For MgTi2O5 (Cmcm), we look for the share of Ti replaced by Zr that brings the maximum zone-centre vibration frequency to 724.1 cm⁻¹, to within 3.0 cm⁻¹, using SevenNet-0+D3(BJ) calculations in SevenNet 0.13.0. The available settings are limited to 0, 25, 50, 75 and 100 %.

First up is 75 %, giving 712.2 cm⁻¹. This is too low, and the right direction is not yet known. At 100 %, the second run gives 690.3 cm⁻¹. A linear estimate from the last two runs points to about 61 %. The closest setting we can use is 50 %, and it gives 726.0 cm⁻¹. This result is within tolerance, and the search is done.